We seek, among 10 films with (100) faces, a crystal whose minimum direct gap is 3.8 eV to within 0.1 eV. Each candidate is calculated in turn using PBE in VASP 6.6.1. For each candidate, the mean nearest-neighbour distance from earlier calculations is:

\begin{tabular}{lrrr}
\hline
candidate & crystal structure & film & mean nearest-neighbour distance (Å) \\
\hline
AlGa2P3(100) & Cmc2\_1 & 5.8 Å & 2.3495 \\
In5Sb3As2(100) & I-4m2 & 6.9 Å & 2.7615 \\
CdHg4Te5(100) & I-4m2 & 9.4 Å & 2.8140 \\
CsCSN(100) & – & 8 Å, S at the surface & 1.8057 \\
MgTa2O6(100) & P4\_2/mnm & 9.5 Å & 1.9324 \\
ZrO2(100) & Pca2\_1 & 10.6 Å & 2.0252 \\
GaAlN2(100) & Pca2\_1 & 13.7 Å & 1.8750 \\
In2SbAs(100) & Pmn2\_1 & 4.5 Å & 2.6877 \\
Ga2AsP(100) & Pmn2\_1 & 5.9 Å & 2.3852 \\
LaZnSbO(100) & P4/nmm & 4.2 Å & 2.4363 \\
\hline
\end{tabular}

In earlier results for films with (100) faces, crystals with a larger mean nearest-neighbour distance mostly have a smaller minimum direct gap. This rule, which applies to films with (100) faces, directs the search.

The first run concerns In2SbAs(100) and gives 1.4 eV. The result falls short of the target. We therefore choose ZrO2(100), whose mean nearest-neighbour distance is smaller (2.0252 Å), and obtain 3.8 eV. This is the required crystal. The search took two runs.